A volume per atom of 10.03 Å³, within 0.70 Å³, is sought among 11 crystals of four elements. For this purpose, the candidates are calculated individually with VASP at the PBE level. The following table gives the known mean atomic mass of each candidate.

```
candidate,structure,mean atomic mass (u)
InBiTeS2,Imm2,103.10
MgZn2CdO4,P3m1,41.43
Li2NbNi3O8,P6_3mc,29.35
SmTm2Ga4Ni4,Immm,91.08
K2VAgS4,Fddd,45.66
Mg2Cd2TeSe3,Pmm2,79.74
Ti3Co2Ni2Si5,Pmm2,43.27
KCuWN2,P-4m2,62.90
CdSnSbN,P3m1,91.72
TiNbW2O8,Cmmm,53.04
Sr3Fe2CuO6,P4/mmm,44.51
```

In earlier results for crystals of four elements, the mean atomic mass and the volume per atom mostly increase together. This relation, limited to crystals of four elements, served as a guide in the search.

The calculation for InBiTeS2, chosen as the first candidate, gives 39.12 Å³. With the result above the target, Li2NbNi3O8 is selected next for its lower mean atomic mass of 29.35 u. This yields 10.01 Å³. A value of 10.01 Å³ is obtained for Li2NbNi3O8, which meets the target after two runs.